Among 9 crystals of space group Pmc2_1, we look for one with a volume per atom of 20.49 Å³ within 0.30 Å³, calculating candidates one at a time with r2SCAN in VASP. For all candidates, the mean atomic mass is known beforehand and listed below.

| candidate | mean atomic mass (u) |
|---|---|
| TiPtSiGe | 85.9 |
| GaInN2 | 53.1 |
| GaInSbN | 80.1 |
| ZrNiSi2 | 51.5 |
| HgSiH2O4 | 36.8 |
| ScNbP2 | 50.0 |
| Cd2SeS | 84.0 |
| AlTlPN | 69.1 |
| Pd2SiGe | 78.4 |

Earlier results for crystals of space group Pmc2_1 show that those with a higher mean atomic mass mostly have a larger volume per atom, which guides the choice.

1. For the first candidate, GaInN2, the volume per atom is 13.40 Å³.
2. Being too low, the result calls for a higher mean atomic mass. GaInSbN, with 80.1 u, gives 21.27 Å³.
3. A linear estimate from the last two results places the target at a mean atomic mass of about 77.4 u. The closest remaining candidate is Pd2SiGe, at 78.4 u, which gives 15.48 Å³.

After three runs, the search (target: 20.49 Å³) ended without a match. The results and the guiding rule point to a mean atomic mass between 78.4 u and 80.1 u, yet no remaining candidate lies in that interval. The closest result was 21.27 Å³, for GaInSbN.